This search asks which biaxial strain in the (0001) plane gives Ge2Sn2Se3S (R-3m) a volume per atom of 24.34 Å³, to within 0.03 Å³. Each step is a PET-MAD-S 1.6 calculation in UPET 0.3.1. We can compute the crystal only at 0, +0.8, +1.6 and +2.4 %.

We start at 0 % and obtain 24.16 Å³. The current value is too low. It is known that stretching a crystal usually gives it more volume, so the search shifts to +0.8 % and finds 24.35 Å³. That is within the tolerance, so the search stops here. Exactly 24.34 Å³ would come, by interpolation between the runs, at about +0.758 %.